### Searching films with (10-10) faces that contain phosphorus for a given ionisation energy

Among 9 films with (10-10) faces that contain phosphorus, we look for one with an ionisation energy of 2.63 eV, to within 0.03 eV. Each candidate is calculated in turn, with PBEsol in the unnamed plane-wave code.

For reference, these are the mean nearest-neighbour distances of the candidates from earlier calculations.

```
candidate,crystal structure,film,mean nearest-neighbour distance (Å)
Al2Ga2In2As3P3(10-10),–,"7 Å, P at the surface",2.40
In6PN5(10-10),P31m,5.5 Å,2.12
Ga2InP3(10-10),P6_3mc,3.4 Å,2.32
In6SbAs2P3(10-10),P31m,12.8 Å,2.57
Al4As3P(10-10),–,"14 Å, P at the surface",2.40
Al3In3SbAs3P2(10-10),P31m,6.2 Å,2.44
In6SbAs3P2(10-10),P31m,19.3 Å,2.59
BaNaP(10-10),P-62m,6.8 Å,2.97
AlP(10-10),wurtzite,16.7 Å,2.34
```

Earlier results give a guide for films with (10-10) faces that contain phosphorus: when the mean nearest-neighbour distance is larger, the ionisation energy is mostly lower.

Our first calculation, for AlP(10-10), gives 5.70 eV.

Since the result is above the target, we pick In6SbAs3P2(10-10), with a larger mean nearest-neighbour distance of 2.59 Å. Result: 4.88 eV.

The value is too high. Going to a larger mean nearest-neighbour distance, the next candidate is BaNaP(10-10) at 2.97 Å, giving 2.63 eV.

This is the crystal we were looking for, found after three runs.